Target: a band gap of 0.89 eV ± 0.20 eV, sought among 14 crystals of space group C2. Each candidate is a separate r2SCAN calculation in VASP 6.6.1. Previous calculations supply the formation energy of each candidate, shown in the table that follows.

```
candidate       formation energy (eV/atom)
Li4GeCO6                           -2.0306
Cd2Si2Sb3As                        -0.0258
Sc2In2N3F3                         -1.9974
AlInHgTe2S2                        -0.6044
Al3GaIn2Sb2As4                     -0.3843
Zr3Ge3N8                           -0.8718
Ta3NbGa4O16                        -2.6889
Cs2AlGaS4                          -1.4118
Nb4AsP3                            -1.0185
Zn3Si2GeP6                         -0.3225
SiS2                               -0.5925
Ag3Au2Pt                           -0.0551
Zn4SiSn3As8                        -0.2333
CuAg5As2S8                         -0.1747
```

Among crystals of space group C2, a higher formation energy has mostly gone with a smaller band gap in earlier results. The search used this as a guide. Starting with Zr3Ge3N8, the calculated band gap is 2.00 eV. As the result exceeds the target, the next candidate has a higher formation energy. Zn3Si2GeP6 (-0.3225 eV/atom) yields 0.89 eV. As this is close enough to the target of 0.89 eV, no further crystals were examined.